## Which strain along [001] under uniaxial stress brings MoB (I4_1/amd) to the wanted volume per atom?

We look for the strain along [001] under uniaxial stress at which the volume per atom of MoB (I4_1/amd) reaches 9.970 Å³, within 0.010 Å³, and answer this with mBEEF calculations in VASP. At present the workflow accepts just the settings -4.5, -3, -1.5 and 0 %.

The first run, at 0 %, gives 10.146 Å³. The current value is too high, and stretching a crystal usually gives it more volume. The next run therefore uses -3 % and returns 10.000 Å³. We move in the right direction but fall short, so the next run is at -4.5 %, further on. It yields 9.927 Å³. Neither -4.5 % nor -3 % reaches the tolerance, although 9.970 Å³ lies between their results. The search therefore stops with -3 % as the nearest setting, giving 10.000 Å³, and estimates by a straight line that the target falls at about -3.6 %.